## Adjustment of the mean nearest-neighbour distance of NbRuO4 (Cmmm) by biaxial strain in the (010) plane

The aim is to determine the biaxial strain in the (010) plane for which NbRuO4 (Cmmm) attains a mean nearest-neighbour distance of 2.0065 Å, within a tolerance of 0.0010 Å. The calculations are carried out in VASP 6.6.1 with PBEsol. Calculations are available only at the following settings: -1, -0.5, 0, +0.5 and +1 %.

The initial setting is 0 %, and the corresponding result is 1.9966 Å. So far the result is too low. It is known that stretching a crystal usually moves its atoms apart. The search therefore moves to +1 %, which yields 2.0084 Å. Since the target falls between the values obtained at 0 % and +1 %, an intermediate setting, +0.5 %, is tried next. The result is 2.0030 Å. Between the neighbouring settings +0.5 % and +1 % the result passes the target of 2.0065 Å, but neither setting comes within the tolerance. The setting +1 % gives the closest value, 2.0084 Å. Interpolating linearly, the target would be reached at roughly +0.82 %.

The table that follows gathers all of the runs described above, in their original order.

| strain (%) | mean nearest-neighbour distance (Å) |
|---|---|
| 0 | 1.9966 |
| 1 | 2.0084 |
| 0.5 | 2.0030 |